Minimum direct gap of Li2TaSbO6 (P4/m) as a function of pressure

This section searches for the pressure that gives Li2TaSbO6 (P4/m) a minimum direct gap of 2.70 eV, with a tolerance of 0.01 eV. All runs use PBE, as implemented in Quantum ESPRESSO 7.5. Calculations are available only at 0, 3, 6 and 12 GPa.

The first run, at 0 GPa, gives 2.44 eV. Settings on only one side remain after the first run, at an extreme setting, returned a value that is too low. Running 6 GPa next gives 2.58 eV. A straight line through the two latest runs meets the target at roughly 11.1 GPa. The next run is therefore at 12 GPa, the nearest available setting, giving 2.69 eV. With this result inside the tolerance, the search is complete after three runs.